Worked exercise: from a list of 14 gallium-doped crystals that contain nitrogen, identify one with a change in volume per atom of 1.5 %, give or take 0.1 %. The calculations use PBEsol in VASP 6.6.1 and are done one by one.

The following table lists the distance to the site's neighbours of the candidates, as found in earlier calculations.

| candidate | crystal structure | defect | mean distance to neighbours (Å) |
|---|---|---|---|
| MgSiN2 | Pna2_1 | Ga-doped, cell of 32 atoms | 1.91 |
| Al2PN | P3m1 | Ga-doped, −0.5% biaxial strain in the (0001) plane, cell of 36 atoms | 2.12 |
| Sn3N4 | P6_3/m | Ga-doped, cell of 28 atoms | 1.93 |
| In6As5N | P31m | Ga-doped, cell of 36 atoms | 1.97 |
| Si5GeN8 | Cc | Ga-doped, cell of 28 atoms | 1.87 |
| SiGe4SnN8 | C2/m | Ga-doped, cell of 28 atoms | 1.96 |
| ZnSnN2 | R3m | Ga-doped, cell of 28 atoms | 1.97 |
| HfN | rock salt | Ga-doped, cell of 32 atoms | 2.17 |
| Zr3Ge3N8 | C2 | Ga-doped, cell of 28 atoms | 2.01 |
| Si2GeN4 | I-42d | Ga-doped, cell of 28 atoms | 1.90 |
| Al2InN3 | P3m1 | Ga-doped, cell of 36 atoms | 1.98 |
| Al2AsN | Cm | Ga-doped, cell of 32 atoms | 1.99 |
| Si2Ge3SnN8 | Pm | Ga-doped, cell of 28 atoms | 1.92 |
| Mg2SiSnN4 | I-4 | Ga-doped, +3% biaxial strain in the (001) plane, cell of 32 atoms | 1.94 |

In earlier results for gallium-doped crystals that contain nitrogen, those with a larger distance to the site's neighbours have mostly had a smaller change in volume per atom, so we choose candidates with this in mind.

The search opens with Ga-doped MgSiN2, which gives 2.0 %. Since the value is too high, we choose Ga-doped Mg2SiSnN4, with a larger distance to the site's neighbours of 1.94 Å, and obtain 1.5 %. That matches the target of 1.5 %, so this crystal is the one sought.